Among 8 films that contain arsenic, one with an electron affinity of 4.15 eV to within 0.01 eV is sought. Candidates are calculated one after another, using PBE in the unnamed plane-wave code.

The band gap of each candidate is known from earlier calculations and is listed below.

| candidate | crystal structure | film | band gap (eV) |
|---|---|---|---|
| AlGa2In2As5(11-20) | R3m | 8.4 Å | 1.1 |
| AlGaBAs3(11-20) | P3m1 | 5.8 Å | 0.4 |
| Al2Ga2AsN3(010) | Cm | 5.1 Å | 1.1 |
| GaAs(110) | zinc blende | 12.2 Å | 0.9 |
| AlBAs2(11-20) | R3m | 16.7 Å | 0.3 |
| Ga4SbAs2P(010) | Cm | 4.1 Å | 1.4 |
| AlGaInAs3(010) | – | 10 Å, As at the surface | 0.8 |
| Al6SbAs3P2(010) | Cm | 18.2 Å | 1.3 |

Within films that contain arsenic, earlier results associate a larger band gap mostly with a smaller electron affinity, which guides the choice.

The first calculation, for Al6SbAs3P2(010), gives 3.82 eV. Since the value falls short of the target, the search moves to a smaller band gap and takes AlGaInAs3(010) (0.8 eV). Its result is 4.15 eV. The result agrees with the target of 4.15 eV within the tolerance, and this crystal is therefore the one that was sought.